# Search among crystals of space group P4/mmm for a specified Debye temperature

For 11 crystals of space group P4/mmm, the Debye temperature is computed one by one with r2SCAN using the unnamed code, until a value of 762.7 K within 20.0 K is found.

The volume per atom of each candidate is known from earlier calculations and is listed in the following table.

```
candidate  volume per atom (Å³)
ScAl2GaN4                  9.44
Zr2HfTiN4                 11.40
Ta2CuW                    15.93
IrRu                      13.85
HfTiC2                    11.40
Cu2RuMo                   13.11
Al2CuRh                   13.09
Ti2AlRu                   15.13
HfTiPC                    14.31
TiAl6W                    15.13
ZrTiN2                    10.92
```

For crystals of space group P4/mmm, a lower Debye temperature has mostly been found together with a larger volume per atom in earlier results, and candidates are chosen on this basis.

1. The search is begun with HfTiPC, for which 539.5 K is obtained.
2. As the value lies below the target, Zr2HfTiN4 is selected, having a smaller volume per atom of 11.40 Å³. It gives 655.8 K.
3. The value falls short of the target. Next, ZrTiN2 is chosen for its smaller volume per atom (10.92 Å³), and 771.9 K is obtained.

The target, 762.7 K, is met by this crystal, which is therefore the one sought.